## Pressure as a handle on the mean nearest-neighbour distance of Al2GaInSbAs3 (P2_1)

The question here is which pressure brings the mean nearest-neighbour distance of Al2GaInSbAs3 (P2_1) to 2.44 Å, with a tolerance of 0.01 Å. The runs were done with PBEsol in GPAW. Runs are possible only at the following settings: 0, 1.5, 3, 4.5 and 6 GPa.

The first run, at 3 GPa, gives 2.47 Å.

So far the result is too high, and pressure usually brings the atoms closer together. That points to 6 GPa as the next setting. It gives 2.44 Å.

This meets the target of 2.44 Å within the tolerance, so no further runs are needed. In total the search took two runs.